ZrTi3O8 (C2/m): finding the biaxial strain in the (001) plane that gives a chosen density

We seek the biaxial strain in the (001) plane at which the density of ZrTi3O8 (C2/m) comes to 4.677 g/cm³, within 0.007 g/cm³. Each run is a calculation with LDA in Quantum ESPRESSO 7.5. Calculations can be run only at the settings -2, -1, 0, +1 and +2 %.

A first calculation at −1 % gives 4.747 g/cm³. At this stage the value is too high. Because stretching a crystal usually lowers its density, the search moves to 0 %. The result is 4.711 g/cm³. By a linear estimate, the target lies at about +0.9 %. The closest setting we can use is +1 %, which gives 4.679 g/cm³. This lies within the tolerance. The search ends here.